At what biaxial strain in the (0001) plane does the mean nearest-neighbour distance of MoSeS (P-6m2) come to 2.4596 Å (within 0.0007 Å)? To find out, we ran LDA calculations in CP2K 2026.2. Only a fixed set of settings is available for runs, namely -0.75, 0, +0.75 and +1.5 %.

Starting at 0 %, we get 2.4491 Å.

So far the result is too low. The physics helps here: stretching a crystal usually moves its atoms apart. Following that, we go to +1.5 %, which gives 2.4591 Å. With that, the result is inside the tolerance and no further runs are needed.